# MgCd5Se3S3 (P3m1): locating the biaxial strain in the (0001) plane that yields a chosen volume per atom

Target for this series: a volume per atom of 27.110 Å³ for MgCd5Se3S3 (P3m1), within 0.020 Å³, by adjusting the biaxial strain in the (0001) plane. Calculations are done with PBE in VASP. It should be recorded that runs were possible at -1.5, -1, -0.5 and 0 % and at no other settings.

The series began at -0.5 %, with a result of 27.270 Å³.

It is known that stretching a crystal usually gives it more volume. As the present value is too high, the search moved to -1 %, which gave 27.112 Å³.

The target is thus met within the tolerance, and the search concludes.